### A screen of crystals of space group R-3m that contain molybdenum by mean nearest-neighbour distance

The search covers 10 crystals of space group R-3m that contain molybdenum, looking for a mean nearest-neighbour distance of 2.7315 Å with a tolerance of 0.0200 Å. Each candidate is calculated separately with PET-OMat-S in UPET 0.3.1.

For all candidates, the mean atomic mass is available beforehand:

| candidate | mean atomic mass (u) |
|---|---|
| Nb2WMo2 | 112.3 |
| Ta4MoC5 | 88.0 |
| MnMo3 | 85.7 |
| RhMo | 99.4 |
| Zr3Mo2N5 | 53.6 |
| Hf3Mo2N5 | 79.7 |
| RuMo | 98.5 |
| Ti3Mo2N5 | 40.6 |
| CoRuMo4 | 90.6 |
| Ru3Mo2 | 99.0 |

Among crystals of space group R-3m that contain molybdenum, a higher mean atomic mass mostly goes with a larger mean nearest-neighbour distance, according to earlier results. The search uses this trend to pick the next candidate.

The first candidate is Ta4MoC5, with a mean nearest-neighbour distance of 2.2203 Å.

A value that is too low calls for a higher mean atomic mass, so Nb2WMo2, whose mean atomic mass is 112.3 u, is calculated next, giving 2.7649 Å.

With the result above the target, the search moves to a lower mean atomic mass and takes RhMo (99.4 u), which gives 2.7542 Å.

This is too high, so a crystal with a lower mean atomic mass is next: RuMo, with 98.5 u. It gives 2.7430 Å.

This is the crystal sought, and the search ends.